We look for a mean nearest-neighbour distance of 1.960 Å, within 0.030 Å, among 14 crystals of space group Pm. Each candidate is calculated separately. The method is PBE, the program VASP 6.6.1.

For each candidate we already know the mean atomic mass:

```
candidate     mean atomic mass (u)
AlIn7As6P2                   83.89
Zr2As3S12N                   44.77
Nb2VSbO10                    37.04
HfSiGe3SnP8                  56.50
FeCoNi2B4                    34.43
In3BP4                       59.90
BaCa7Zn4S12                  44.34
AlGaIn2AsN3                  55.41
ZnCd3Te2S2                   90.24
ZrTiV2Co4Si4                 49.09
Pd2Ru2Si3Ge                  71.48
TiIr3Si3Ge                   97.68
VPtSiGe                      86.68
NiPt3Si2Ge2                 105.67
```

We choose the next candidate with a rule from earlier results. For crystals of space group Pm, the mean nearest-neighbour distance is mostly larger when the mean atomic mass is higher. We begin with HfSiGe3SnP8 and obtain 2.353 Å. The result is too high. A crystal with a lower mean atomic mass should help. We choose FeCoNi2B4, at 34.43 u, and get 1.953 Å. So this is the crystal we were looking for.